This search fixes the thickness of a film with (100) faces for which SiGeN2O (P2_1) reaches a band gap of 2.67 eV, give or take 0.01 eV. Calculations: PBE, VASP. The only settings we can calculate are 4.8, 9.7, 14.5 and 19.3 Å.

First run at 4.8 Å: 2.53 eV.
The value from the first run, at an end of the range, is too low. The search therefore continues on the remaining side with 9.7 Å, and the result is 2.66 eV.
That is within the tolerance. The search takes two runs in total.